Search over biaxial strain in the (11-20) plane for a chosen Fermi velocity of AgInTe2 (R3m)

At which biaxial strain in the (11-20) plane does the Fermi velocity of AgInTe2 (R3m) come to 6.23 ×10⁵ m/s, within 0.01 ×10⁵ m/s? This was determined from PBE calculations in GPAW. Structural relaxation was done separately with PBEsol, and the relaxed structures were used as input. Apart from -2.4, -1.6, -0.8 and 0 %, no settings are accessible to the runs.

At -2.4 %, a value of 6.29 ×10⁵ m/s is obtained. The first run was made at an extreme of the available settings, and its result was too high. Only settings on one side therefore remain, so -0.8 % was tried next. This gave 6.15 ×10⁵ m/s. A straight line through the last two runs reaches the target at about -1.71 %. The nearest available setting is -1.6 %, which gives 6.22 ×10⁵ m/s. With this, the tolerance is satisfied and the search was stopped.